A survey of crystals that contain hafnium in pursuit of a target formation energy

Here, 14 crystals that contain hafnium are candidates for a formation energy of -2.8020 eV/atom, with a tolerance of 0.0900 eV/atom. Their formation energies are calculated singly with PBE, run in CP2K, until one fits.

Earlier calculations provide the mean nearest-neighbour distance of each candidate, as listed below.

```
candidate	structure	mean nearest-neighbour distance (Å)
HfTi2SnO8	P2	1.97
HfSi2GeO8	Cmm2	1.83
HfNbVN3	Imm2	2.13
Hf2ZnHgO6	R-3	2.06
ZrHfSi4	P2/c	2.64
HfTi3O8	P-4m2	1.94
Hf2TiVO8	Cm	1.90
HfVO4	R-3m	2.09
HfCd2SiO6	Cm	1.97
HfNb3O8	I-42m	2.02
Zr3Hf3O2	C2	2.26
Hf3MoN4	Cmmm	2.21
Ba2HfTiO6	Fm-3m	2.20
HfC	P6_3/mmc	2.20
```

For crystals that contain hafnium, earlier work suggests a general tendency: where the mean nearest-neighbour distance is larger, the formation energy is mostly higher as well. The search makes use of this.

1. For ZrHfSi4, the first crystal examined, the result is -0.5508 eV/atom.
2. The result exceeds the target, and the search turns to a smaller mean nearest-neighbour distance. The choice is HfVO4, at 2.09 Å, which yields -2.7419 eV/atom.

This is the crystal the search was meant to find, and it took two runs to reach it.